## Finding the strain along [0001] under uniaxial stress that gives CoAgO2 (R-3m) a chosen maximum zone-centre phonon frequency without LO shift

For CoAgO2 (R-3m), we search for the strain along [0001] under uniaxial stress at which the maximum zone-centre phonon frequency without LO shift equals 673.9 cm⁻¹ within 1.0 cm⁻¹. All runs use r2SCAN in the unnamed plane-wave code. Only -0.75, 0, +0.75 and +1.5 % are available as settings for the runs.

The first run, at +0.75 %, gives 656.3 cm⁻¹. The value is too low. A single run cannot show the direction, so a second run at -0.75 % follows and gives 673.7 cm⁻¹. The result meets the target 673.9 cm⁻¹ within the tolerance, and we stop here after two runs.